Which of the films with (001) faces that contain oxygen meets a target ionisation energy?

Among 9 films with (001) faces that contain oxygen, we seek one with an ionisation energy of 7.757 eV to within 0.200 eV, calculating the ionisation energy with r2SCAN in GPAW for one candidate at a time.

For each candidate, the band gap is already available from earlier calculations and is reported below.

```
candidate     crystal structure    film  band gap (eV)
BaO2(001)                I4/mmm  13.7 Å            2.7
ScNbO4(001)                P2/c   5.1 Å            3.3
ZrO2(001)              P4_2/mnm   8.1 Å            3.5
TiO2(001)                  Pbcn   7.3 Å            2.5
CaMoO4(001)              I4_1/a   5.7 Å            4.0
Sr2PdO3(001)               Immm  19.1 Å            0.6
Hf2N2O(001)                C2/c   4.8 Å            0.8
SnO2(001)                 Fd-3m   4.5 Å            1.8
TaAlO4(001)                P2/c   7.3 Å            3.4
```

Earlier results for films with (001) faces that contain oxygen indicate that those with a larger band gap mostly also have a higher ionisation energy, and this trend guides the choice of candidates.

For the first candidate, Sr2PdO3(001), the calculated ionisation energy is 2.906 eV.

As this falls short of the target, a crystal with a larger band gap is chosen next: CaMoO4(001), with 4.0 eV, which gives 7.659 eV.

As this matches the target within the tolerance, the crystal sought has been found and the search terminates.